The aim is a band gap of 2.70 eV for Si2GeN4 (R3m), within 0.01 eV, and the pressure needed for it is determined by calculation (PBEsol, GPAW). The choice of setting is confined to 0, 4, 8 and 16 GPa, as runs cannot be performed anywhere else.

A first run was made at 0 GPa, giving 2.49 eV.
The first run used an extreme setting and gave too low a value. The search can therefore proceed in one direction only, and 4 GPa is selected next. The result is 2.55 eV.
The linear estimate based on the last two runs is about 14.0 GPa. Since 16 GPa is the nearest available setting, it was chosen, giving 2.70 eV.
As the target is reached within the tolerance, the search is stopped. Three runs were made in all.